## Selecting from crystals of four elements by longitudinal speed of sound

The question here is which of the 13 crystals of four elements comes to a longitudinal speed of sound of 6.69 km/s, to within 0.20 km/s. Calculations are done one candidate at a time, with MACE-MPA-0 in MACE 0.3.16.

The table below gives the known mean atomic mass for every candidate.

```
candidate	structure	mean atomic mass (u)
MnFeCoPt	P4mm	91
CoNi2PtB2	Fmm2	66
Y2ScInO6	R3	43
NbPt4MoSi6	Pm	95
AlGaPN	Pmn2_1	35
ScTaGe2O8	I-4	42
NaNdTa2O6	Fm-3m	63
Cu2Ag2SO	Cmm2	65
GaIn3SbAs3	Pmm2	95
BaYAg2O5	P4/mmm	58
Ti2VCrC4	C2/m	31
TiTaCu2Ag	I4mm	93
ZrTi2MoC4	C2/m	41
```

Among crystals of four elements, a higher mean atomic mass has mostly gone with a lower longitudinal speed of sound in earlier results. The search used this as a guide.

The search begins with CoNi2PtB2, whose longitudinal speed of sound comes out at 5.54 km/s.

To bring the value up, a candidate with a lower mean atomic mass is needed. BaYAg2O5, whose mean atomic mass is 58 u, gives 4.39 km/s.

Contrary to the rule of thumb, BaYAg2O5 ended up further from the target. Evidently mean atomic mass is not all that counts. The search goes on. With the result too low, the next choice is Ti2VCrC4, which has a lower mean atomic mass (31 u). The calculation gives 9.87 km/s.

Taking the last two results as points on a straight line places the target at a mean atomic mass near 47 u. With 43 u, Y2ScInO6 is the nearest remaining candidate. It gives 6.58 km/s.

As this is close enough to the target of 6.69 km/s, no further crystals were examined.